The volume per atom of 9 crystals of space group P3m1 that contain arsenic is calculated one by one with r2SCAN+D3(BJ) in GPAW 26.7.0 until one comes within 0.100 Å³ of 24.348 Å³.

The table below gives the known mean atomic mass of each candidate.

```
candidate  mean atomic mass (u)
Ga3As2P                    65.0
Al2AsP                     40.0
Ga3SbAs2                   80.1
AlGaInAs3                  72.7
Ga2AsP                     61.3
Ga3AsP2                    57.7
In2AsP                     83.9
Al3As2P                    43.6
MgSiAs2                    50.6
```

Earlier results for crystals of space group P3m1 that contain arsenic show that those with a higher mean atomic mass mostly have a larger volume per atom. This guides the choice of the next candidate.

The first candidate is In2AsP, and its volume per atom comes out as 26.593 Å³. The result lies above the target. The next candidate therefore has a lower mean atomic mass: Ga3As2P, at 65.0 u, which gives 21.793 Å³. According to a straight line through the last two results, a mean atomic mass of about 75.1 u should meet the target. The closest of the remaining crystals is AlGaInAs3, with 72.7 u, which gives 24.347 Å³. With this, the search has found the crystal it was looking for after three runs.